**Screening crystals that contain oxygen for a given band gap**

To find which of 9 crystals that contain oxygen has a band gap within 0.080 eV of 5.579 eV, I calculated the candidates in turn with HSE06@PBE, using GPAW. The atomic positions and cells were taken from a prior PBEsol relaxation.

The table below gives the mean atomic mass of each candidate, known before the search.

| candidate | mean atomic mass (u) |
|---|---|
| BaSrZr2O6 (I-42m) | 50 |
| BaSrHf2O6 (Amm2) | 68 |
| SrCaMg2O8 (P-1) | 25 |
| Ba2TaAlO6 (P4/mmm) | 58 |
| ZrSnPb2O6 (I4mm) | 72 |
| Li7SbO6 (R3) | 19 |
| SrAs2O6 (P-31m) | 37 |
| Na2TaNbO6 (Amm2) | 42 |
| Nb2PbO6 (R3) | 54 |

The choice was guided by earlier results on crystals that contain oxygen: those with a higher mean atomic mass mostly have a smaller band gap. For ZrSnPb2O6, my first calculation, I got 3.425 eV. As the last result was too low, the search moved to a lower mean atomic mass and took SrAs2O6 (37 u), giving 5.271 eV. A linear estimate from the two latest results gives a mean atomic mass near 31 u. I picked SrCaMg2O8, whose mean atomic mass of 25 u is closest, and found 5.335 eV. Too low. Next I took Li7SbO6, whose mean atomic mass is lower (19 u), and got 5.548 eV. So this one fits, and I did not need to look further.